A screen of crystals of space group F-43m that contain chlorine by maximum zone-centre phonon frequency without LO shift

The target is a maximum zone-centre phonon frequency without LO shift of 286.06 cm⁻¹, within 2.00 cm⁻¹. There are 10 crystals of space group F-43m that contain chlorine to choose from. Candidates are calculated one by one, using PET-MAD-S 1.6 in UPET 0.3.1.

For each candidate, the mean atomic mass is known in advance. It is shown below.

| candidate | mean atomic mass (u) |
|---|---|
| CsRbInAgCl6 | 65.38 |
| CsRbYTlCl6 | 72.44 |
| CsRbInAuCl6 | 74.29 |
| CsRbPtCl6 | 69.57 |
| CsRbTlBiCl6 | 84.44 |
| CsNaGeCl6 | 49.03 |
| CsRbTlSbCl6 | 75.72 |
| CsKTeCl6 | 56.92 |
| CsRbInCuCl6 | 60.94 |
| CsRbLiInCl6 | 55.28 |

The choice is guided by earlier results. In crystals of space group F-43m that contain chlorine, the mean atomic mass and the maximum zone-centre phonon frequency without LO shift mostly move in opposite directions. A higher mean atomic mass points to a lower maximum zone-centre phonon frequency without LO shift.

The first calculation is for CsNaGeCl6. It gives a maximum zone-centre phonon frequency without LO shift of 310.62 cm⁻¹.

The result is above the target. A crystal with a higher mean atomic mass is needed. CsRbInCuCl6 has a mean atomic mass of 60.94 u, and it gives 270.49 cm⁻¹.

Draw a straight line through the last two results. It reaches the target near a mean atomic mass of 56.32 u. The closest remaining candidate is CsKTeCl6, with 56.92 u. Its result is 287.17 cm⁻¹.

The value lies within the tolerance. The crystal we wanted has been found.